# Picking out one of the crystals of space group P-3m1 by its minimum direct gap

Among 11 crystals of space group P-3m1, we look for one with a minimum direct gap of 1.45 eV, within 0.05 eV. We calculate candidates one by one with r2SCAN+rVV10 in VASP 6.6.1. All structures here are relaxed beforehand with rVV10. We already know the mean atomic mass of every candidate, as the table shows.

```json
[
  {"candidate": "AlGaBN3", "mean atomic mass (u)": 24.9},
  {"candidate": "WMoSe4", "mean atomic mass (u)": 99.3},
  {"candidate": "Ge2As2Te5", "mean atomic mass (u)": 103.7},
  {"candidate": "Sc2Ge2Te5", "mean atomic mass (u)": 97.0},
  {"candidate": "WTeSe", "mean atomic mass (u)": 130.1},
  {"candidate": "ZrSn3Se8", "mean atomic mass (u)": 89.9},
  {"candidate": "WMoS4", "mean atomic mass (u)": 68.0},
  {"candidate": "Ge2Sb2Te5", "mean atomic mass (u)": 114.1},
  {"candidate": "ZrSn3S8", "mean atomic mass (u)": 58.7},
  {"candidate": "Y2Ge2Te5", "mean atomic mass (u)": 106.8},
  {"candidate": "MoTeSe", "mean atomic mass (u)": 100.8}
]
```

Earlier results on crystals of space group P-3m1 point to a trend: where the mean atomic mass is higher, the minimum direct gap is mostly smaller. This trend guides the choice.

For ZrSn3S8, our first candidate, the minimum direct gap is 1.76 eV.

We need a lower value, so we choose WMoS4, with a higher mean atomic mass of 68.0 u. Its result is 1.46 eV.

This is the crystal we are looking for, so the search stops here.